# Searching crystals that contain indium for a wanted mean nearest-neighbour distance

Our aim was to find a candidate among 13 crystals that contain indium with a mean nearest-neighbour distance within 0.04 Å of 2.40 Å. The calculations were done one crystal at a time in VASP with PBEsol.

The known mean atomic mass values of the candidates are these:

```
candidate           mean atomic mass (u)
AlInB2Sb4 (Cm)                        81
Y2GaInSe6 (P-6m2)                     84
In4SbAs2P (P-42m)                     95
Na5In3O4 (I4/mmm)                     44
Sc3GaInN5 (Cm)                        39
Ga3In2N5 (R3m)                        51
AlIn2P3 (Cc)                          58
In2Ag2TeSe3 (Fmm2)                   101
AlIn5Pd3 (P3m1)                      102
AlInBN3 (P3m1)                        32
InTe (zinc blende)                   121
InCdTeSe (P4/mmm)                    108
LiInPb2O6 (P-31m)                     63
```

Previous results for crystals that contain indium suggest that the mean atomic mass and the mean nearest-neighbour distance tend to rise together: a higher mean atomic mass mostly means a larger mean nearest-neighbour distance. We let this guide our choice.

The first candidate is Ga3In2N5, and its mean nearest-neighbour distance comes out as 1.99 Å.

The value is below the target, so we picked Y2GaInSe6, which has a higher mean atomic mass (84 u). Its result is 2.65 Å.

This is too high, so next we tried a crystal with a lower mean atomic mass: LiInPb2O6, whose mean atomic mass is 63 u. It gives 2.12 Å.

Following a straight line through the last two points, the target should be at a mean atomic mass of roughly 74 u. AlInB2Sb4 (81 u) is the closest remaining candidate, and it gives 2.40 Å.

So this is the crystal we were looking for.